Which shear strain between [1-100] and [11-20] puts the mean nearest-neighbour distance of HfB2 (P6/mmm) at 2.0051 Å, within 0.0020 Å? Calculations with PBEsol in Quantum ESPRESSO settle it. Runs are only available at 0, +1.5, +3 and +4.5 %.

I started at 0 % and got 2.0370 Å. The value from the first run, at the edge of the available settings, is too high. That leaves one direction only, and +1.5 % gives 2.0261 Å. A straight line through the last two runs reaches the target at about +4.4 %. The nearest available setting is +4.5 %, which gives 2.0047 Å. That is within the tolerance, so the search stops here.